Which of 10 crystals that contain tungsten has a formation energy of -0.63 eV/atom, within 0.04 eV/atom? The formation energy is calculated with LDA in SIESTA, one candidate at a time.

Values of the mean nearest-neighbour distance for all candidates were available from earlier calculations and are collected below.

| candidate | structure | mean nearest-neighbour distance (Å) |
|---|---|---|
| Pt3Ru3W2 | P-6m2 | 2.689 |
| NbW | CsCl type | 2.762 |
| Ir3WO8 | P2/m | 1.940 |
| Ta2WMo | Heusler | 2.755 |
| TaNbW2As8 | Cm | 2.567 |
| Ta6WGe7 | C2/m | 2.599 |
| Ta6WB7 | C2/m | 2.244 |
| NbW3C4 | Pm-3m | 2.176 |
| NbW6 | C2/m | 2.707 |
| WMoS4 | Cm | 2.389 |

The choice is guided by earlier results for crystals that contain tungsten, in which a larger mean nearest-neighbour distance mostly coincides with a higher formation energy.

1. The first candidate is Ir3WO8, with a formation energy of -1.53 eV/atom.
2. This lies below the target. With its larger mean nearest-neighbour distance of 2.389 Å, WMoS4 is calculated next and gives -1.15 eV/atom.
3. The result falls short of the target. The next candidate therefore has a larger mean nearest-neighbour distance: Pt3Ru3W2 (2.689 Å), which gives -0.20 eV/atom.
4. A linear estimate from the last two results places the target near a mean nearest-neighbour distance of 2.553 Å. The closest remaining candidate is TaNbW2As8, at 2.567 Å, with -0.31 eV/atom.

For the target of -0.63 eV/atom, the computed values and the search rule place the required mean nearest-neighbour distance between 2.389 Å and 2.567 Å. No remaining candidate has mean nearest-neighbour distance in this range, so the search was stopped after four runs. The nearest value obtained was -0.31 eV/atom, for TaNbW2As8.